The aim is a volume per atom of 20.257 Å³ for PdSeS (P2_1/c), within 0.070 Å³, by changing the share of Pd replaced by Pt. Each setting was calculated with PBEsol, using VASP. Since the calculations can only be done at 0, 25, 50, 75 and 100 %, the question really comes down to which of these settings gets closest.

The first run, at 75 %, gives 21.308 Å³.

Too high so far. To see which way the value moves, a second run was made at 50 %, with the result 20.965 Å³.

Moving in the same direction was correct but did not go far enough. At 25 %, further along, the value is 20.624 Å³.

The value moved toward the target, though not far enough. Going further, to 0 %, gives 20.224 Å³.

That is within the tolerance, so the search stops here.